Setting the minimum direct gap of TaCu3As2I2 (Cmm2) through the biaxial strain in the (010) plane

This section finds the biaxial strain in the (010) plane that gives TaCu3As2I2 (Cmm2) a minimum direct gap of 0.984 eV. The tolerance is 0.002 eV. r2SCAN calculations in GPAW 26.7.0 are used. The crystal structures were relaxed beforehand with PBEsol. The available settings are -1.5, -0.75, 0, +0.75 and +1.5 %. No other settings can be run.

The first run, at 0 %, gives 0.978 eV. This lies below the target. A second setting, -0.75 %, is tried to find the direction. The result is 0.910 eV.

Wrong direction. The next setting is +1.5 %, on the other side, which gives 0.991 eV. The results at 0 % and +1.5 % bracket the target. We run at +0.75 % and get 0.984 eV. The result meets the target of 0.984 eV within the tolerance. The search ends after four runs.